Goal: a width of the top valence band of 2.61 eV (tolerance 0.01 eV) for AlSb (zinc blende), by adjusting the pressure. Method: PBE in the unnamed plane-wave code. My runs are restricted to a fixed set of settings, namely -1, 0, 0.3, 0.7, 1.5, 3, 5 and 10 GPa.

Starting point: 0.7 GPa, result 2.64 eV.

With the value too high and only one run done, I chose 1.5 GPa as a probe. It gave 2.69 eV.

The linear estimate from the two latest runs is 0.22 GPa. Taking the nearest setting, 0.3 GPa, I obtained 2.61 eV.

The result lies within the tolerance of the target, so no further runs are needed.